Which pressure gives HfTiPb2O6 (P4/mmm) a volume per atom of 13.19 Å³, within 0.07 Å³? We answer this with PBE calculations in VASP 6.6.1. Here the calculation accepts only a few settings, namely 0, 5, 10, 15 and 20 GPa.

A first calculation at 5 GPa gives 13.02 Å³. The last value is too low, and pressure lowers the volume per atom. So we step to 0 GPa, where the calculation returns 13.38 Å³. We find no setting within the tolerance. The results for 0 GPa and 5 GPa enclose the target, 13.19 Å³, and 5 GPa lies closest at 13.02 Å³. Drawing a straight line between the two, we estimate the target at about 2.6 GPa.